## Biaxial strain in the (001) plane as a handle on the density of Cu3AuSn4 (Pmma)

We look for the biaxial strain in the (001) plane that gives Cu3AuSn4 (Pmma) a density of 8.92 g/cm³, within 0.01 g/cm³, using PET-MAD-S 1.6 calculations in UPET. Keep in mind that calculations are possible at -2, -1, 0, +1 and +2 % only.

At 0 %, the first run gives 9.00 g/cm³.

So far the result is too high, and it is known that stretching a crystal usually lowers its density. The search therefore continues with +1 % and obtains 8.92 g/cm³.

This result lies within the tolerance, and the search ends here.